Locating a desired value of band gap among crystals of space group R-3

To find which of 12 crystals of space group R-3 reaches a band gap of 5.01 eV to within 0.20 eV, candidates were calculated in turn using PBEsol as implemented in Quantum ESPRESSO 7.5.

The mean nearest-neighbour distance of each candidate is known from earlier calculations and is listed in the following table.

```
candidate   mean nearest-neighbour distance (Å)
MgHfB2O6                                  1.527
RbAsF6                                    1.926
TiGeO3                                    1.912
Ge                                        2.480
NbCo10Mo                                  2.444
Ba8ZrHfO12                                2.352
MgGeSe3                                   2.562
Na2MoSiO6                                 1.925
TaSn2BiO6                                 2.104
CoNiS3                                    2.205
Nb3RuO8                                   2.030
KNbO3                                     2.055
```

In earlier results for crystals of space group R-3, the band gap mostly falls as the mean nearest-neighbour distance rises, and this relation guided which candidate came next.

A calculation for TiGeO3, the first candidate, yields 1.12 eV. As the value is below the target, MgHfB2O6 is chosen next for its smaller mean nearest-neighbour distance of 1.527 Å, and it gives 4.99 eV. Its result meets the target of 5.01 eV within the tolerance, which identifies it as the crystal sought.